# A survey of crystals of three elements in search of a wanted maximum zone-centre phonon frequency without LO shift

Which of 10 crystals of three elements has a maximum zone-centre phonon frequency without LO shift of 229 cm⁻¹, within 20 cm⁻¹? We answer this by calculating candidates one by one with PET-OMat-S in UPET.

Earlier calculations give the bulk modulus for every candidate, as listed in the following table.

```
candidate     structure  bulk modulus (GPa)
Mn3CoB4              Pm              248.40
W4MoN5            P-6m2              358.90
Hf5SnN6            C2/m              211.75
Ir3RuO8            Cmmm              266.90
ScGaN2           P4/mmm              190.87
TiPdGe     half-Heusler              134.96
Hf4CN              Cmmm              178.55
CoCuAu2            C2/m              138.15
CuAg2Sn            P3m1               75.53
Zr2PC             P-3m1              160.93
```

For crystals of three elements, a higher bulk modulus mostly goes with a higher maximum zone-centre phonon frequency without LO shift, as earlier results show. We use this to choose among the candidates.

The search opens with Hf4CN, whose maximum zone-centre phonon frequency without LO shift is 577 cm⁻¹.

Being above the target, this points to a lower bulk modulus, so we try CuAg2Sn at 75.53 GPa. It yields 180 cm⁻¹.

Being below the target, this points to a higher bulk modulus, so we try CoCuAu2 at 138.15 GPa. It yields 217 cm⁻¹.

The result for CoCuAu2, 217 cm⁻¹, is within the tolerance, so the search ends here after three runs.